Question: what strain along [001] under uniaxial stress gives ZrH2 (I4/mmm) a basal-plane Drude plasma energy of 3.79 eV, within 0.01 eV? The runs below use r2SCAN as implemented in the unnamed plane-wave code. I can run calculations only at the following settings: -3.6, -2.4, -1.2 and 0 %.

The first run, at 0 %, gives 3.69 eV. My first run used the setting at one end of the range, and its result came out too low. That leaves only settings on one side, so I ran −2.4 % next, which gives 3.79 eV. The value is close enough to 3.79 eV, so I end the search after two runs.